**Finding the right defect formation energy among point defects in crystals that contain zirconium**

Which of 10 point defects in crystals that contain zirconium has a defect formation energy of 1.29 eV, within 0.20 eV? We calculate the defect formation energy for one candidate at a time with r2SCAN in the unnamed code. Each candidate's maximum shift of a host atom has been calculated before, and the values are gathered here.

| candidate | crystal structure | defect | max. shift of a host atom (Å) |
|---|---|---|---|
| ZrHfO4 | Pmmn | Zr-on-Hf antisite, cell of 48 atoms | 0.013 |
| Zr2Nb3SiCN3 | Cm | Nb vacancy (5-fold site), cell of 29 atoms | 0.419 |
| ZrTi3Si4 | Cmc2_1 | Zr vacancy, cell of 31 atoms | 0.169 |
| ZrHfTeS3 | – | S-on-Te antisite, sheet, cell of 36 atoms | 0.072 |
| Zr4O | R-3 | O interstitial, cell of 31 atoms | 0.045 |
| ZrHfCN | P4/mmm | B interstitial, cell of 33 atoms | 0.452 |
| ZrTi2N3 | I4/mmm | Ti vacancy, cell of 29 atoms | 0.169 |
| ZrSi2 | Cmcm | Si vacancy (next to 4 Si and 4 Zr), cell of 53 atoms | 0.084 |
| ScZrHg6 | P-6m2 | Sc-on-Hg antisite (site 1 of 2), cell of 24 atoms | 0.205 |
| Zr2Sn2SeS7 | Cm | Zr vacancy (next to 5 S and 1 Se), cell of 23 atoms | 0.802 |

Earlier work on point defects in crystals that contain zirconium suggests a helpful rule for them: where the maximum shift of a host atom is larger, the defect formation energy is mostly higher as well. This guides the choice.

1. Our first calculation, for the Zr vacancy in ZrTi3Si4, yields 3.59 eV.
2. That is too high, so we turn to a crystal with a smaller maximum shift of a host atom: the Zr-on-Hf antisite in ZrHfO4, whose maximum shift of a host atom is 0.013 Å. It gives 0.10 eV.
3. A linear estimate through the two most recent results gives a maximum shift of a host atom of about 0.066 Å. Of the candidates still available, the S-on-Te antisite in ZrHfTeS3 lies nearest at 0.072 Å, and its result is −1.23 eV.
4. Contrary to expectation, the S-on-Te antisite in ZrHfTeS3 takes us further from the target. The maximum shift of a host atom is evidently not the whole story, and the search continues. Since the result is below the target, the next candidate should have a larger maximum shift of a host atom. We pick the Si vacancy in ZrSi2 (0.084 Å), which gives 1.37 eV.

This crystal fits the target of 1.29 eV, which ends the search.